The task is to find the biaxial strain in the (001) plane at which the density of Sr2WO5 (Pnma) reaches 6.434 g/cm³, to within 0.010 g/cm³. Calculations with PBE in VASP 6.6.1 are used to answer it. Calculations can only be run at the following settings: 0, +1, +2 and +3 %.

At +3 % the result is 6.225 g/cm³. Because stretching a crystal usually lowers its density, a value that is too low points towards +2 %. That setting is run next and yields 6.287 g/cm³. On a linear estimate the target lies at roughly -0.4 %, so the next run was at 0 %. It gives 6.428 g/cm³. The result is within tolerance of the target of 6.434 g/cm³, and the search closes here.